For MgZnO2 (P3m1), a band gap of 1.769 eV is wanted, within 0.005 eV. The pressure that gives it is found from PBEsol calculations in FLEUR. Available settings: 0, 1.5, 3 and 6 GPa. No other settings can be run.

The search is started at 0 GPa. The result is 1.717 eV. Too low a value was returned by the first run. That run had been made at an extreme setting. For this reason the remaining candidates all lie on one side, and 1.5 GPa is taken next. The result is 1.745 eV. A straight line through the last two runs reaches the target at about 2.8 GPa. The nearest available setting is 3 GPa. It gives 1.772 eV. With this, the tolerance is met after three runs. No further runs are made.